## Share of Mo replaced by W needed to reach a target electron affinity in MoTe2 (single layer)

We look for the share of Mo replaced by W at which the electron affinity of MoTe2 (single layer) equals 3.56 eV, allowing a tolerance of 0.01 eV. The answer comes from calculations with RPBE in PySCF 2.15.1. The crystal structures were relaxed beforehand with PBEsol, a different method from the one used for the values here. Keep in mind that runs exist only for 0, 33.3, 66.7 and 100 %, so the answer must be one of these settings.

A first calculation at 100 % yields 3.33 eV. Run one used an extreme setting and fell short of the target. With only one direction left to try, 33.3 % came next and gave 3.54 eV.

The last step went the right way but not far enough, so the next run goes further, to 0 %. It gives 3.56 eV. The value is within the tolerance, which completes the search after three runs.

For reference, the runs described in this section are listed below in the order they were performed.

| share replaced (%) | electron affinity (eV) |
|---|---|
| 100 | 3.33 |
| 33.3 | 3.54 |
| 0 | 3.56 |